### Finding a crystal with a target change in volume per atom among indium-doped crystals

Which of the 11 indium-doped crystals has a change in volume per atom within 0.1 % of 0.5 %? I calculated the candidates in turn with PBEsol, using the unnamed plane-wave code.

Earlier calculations provide the distance to the site's neighbours for every candidate, as shown in the following table.

| candidate | crystal structure | defect | mean distance to neighbours (Å) |
|---|---|---|---|
| CdGeAs2 | I-42d | In-doped, cell of 40 atoms | 2.656 |
| Co2NiSi6 | P-3m1 | In-doped, cell of 36 atoms | 2.457 |
| MgAg2SnTe4 | I-42m | In-doped, cell of 40 atoms | 2.838 |
| GeSn3O8 | C2/m | In-doped, cell of 48 atoms | 2.130 |
| Sc2GeTe2Se2 | Imm2 | In-doped, cell of 35 atoms | 2.906 |
| Cu3Au | Cu3Au type | In-doped, cell of 32 atoms | 2.656 |
| CdPb3Te4 | R-3m | In-doped, cell of 32 atoms | 3.096 |
| SiGeSn2 | P3m1 | In-doped, cell of 32 atoms | 2.597 |
| Mg2Zn5O7 | R3m | In-doped, cell of 42 atoms | 2.096 |
| CdCu2GeTe4 | I-42m | In-doped, cell of 40 atoms | 2.837 |
| CaGe2O5 | Pbam | In-doped, cell of 32 atoms | 2.105 |

Earlier results for indium-doped crystals show that those with a larger distance to the site's neighbours mostly have a smaller change in volume per atom, and this is used to guide the choice of candidates. Starting with In-doped MgAg2SnTe4, the result is 0.8 %. Since the result is above the target, I chose a crystal with a larger distance to the site's neighbours, namely In-doped Sc2GeTe2Se2 (2.906 Å), which gave 1.1 %. For In-doped Sc2GeTe2Se2, the outcome departed from the target instead of approaching it, indicating that the distance to the site's neighbours is only a rough guide. Since the result is above the target, I chose a crystal with a larger distance to the site's neighbours, namely In-doped CdPb3Te4 (3.096 Å), which gave 0.5 %. The result agrees with 0.5 %, which identifies this crystal as the one sought.